I want to find the biaxial strain in its plane at which PbSe (single layer) has a band gap of 1.270 eV, within 0.009 eV. For this I use PBEsol in FLEUR. I should add that the structures themselves were relaxed earlier with PBE, not with the method used for these values. For this question I work with the settings -1.2, 0, +1.2 and +2.4 % only, because those are the ones at which a run can be done.

Starting at 0 %, I find 1.220 eV. The value is too low. With only one run I cannot yet tell in which direction to move, so I make a second run at +1.2 %, which gives 1.276 eV. That meets the target 1.270 eV within the tolerance, and I stop.